The search covers 8 crystals of space group Amm2. The goal is a mean nearest-neighbour distance of 2.65 Å, within 0.02 Å. One by one, candidates get a vdW-DF-C09 calculation in SIESTA. One property is known from the start: the mean atomic mass. The table lists it for every candidate.

| candidate | mean atomic mass (u) |
|---|---|
| AgBiS2 | 95.2 |
| LiBiS2 | 70.0 |
| TiAl4Co2Pt | 58.6 |
| Sr3LaTaAl3O12 | 42.8 |
| Ba3LaTaAl3O12 | 50.2 |
| Al4SbAs3 | 56.8 |
| SnPbSeS | 109.2 |
| Ca3LaTaAl3O12 | 35.7 |

Earlier results for crystals of space group Amm2 show a pattern. Those with a higher mean atomic mass mostly have a larger mean nearest-neighbour distance. This guides the choice of the next candidate.

For Al4SbAs3, the first candidate, the mean nearest-neighbour distance is 2.50 Å. The result is below the target. We turn to a crystal with a higher mean atomic mass: LiBiS2, at 70.0 u. Its result is 2.59 Å. That falls short. Next is AgBiS2, whose mean atomic mass is higher at 95.2 u. The calculation yields 2.64 Å. That matches the target of 2.65 Å. The search ends here, after three runs.